## Finding a crystal with a chosen Young's modulus among crystals that contain beryllium

Using PET-OMAD-S in UPET, we calculate the Young's modulus of 10 crystals that contain beryllium one after the other until one of them comes within 8 GPa of 56 GPa.

The table below gives the volume per atom for each candidate, taken from earlier calculations.

```
candidate,structure,volume per atom (Å³)
Mg2BeCd2Te5,R3m,31.373
BeRh,CsCl type,10.417
ZrHfBe10,P6/mmm,10.149
MgZnBeTe3,P3m1,27.642
BeCd2HgS4,Pm,21.684
K4BeP2,R-3m,31.271
BeCd4Te3Se2,Cm,28.962
MgBeTe4,P2_1/c,25.210
NaBeAgSnSe4,I-4,24.707
ZnBeTeSe,R3m,22.194
```

In crystals that contain beryllium, as earlier results show, the Young's modulus mostly decreases as the volume per atom becomes larger. This served as our guide in the search.

The search begins with BeRh. Its Young's modulus is 270 GPa. To bring the value down, we take BeCd4Te3Se2, which has a larger volume per atom (28.962 Å³). This gives 45 GPa. A linear estimate from the last two results gives a volume per atom of about 28.055 Å³. The closest remaining candidate is MgZnBeTe3, at 27.642 Å³. It gives 52 GPa. This is the crystal we were looking for, so the search ends here.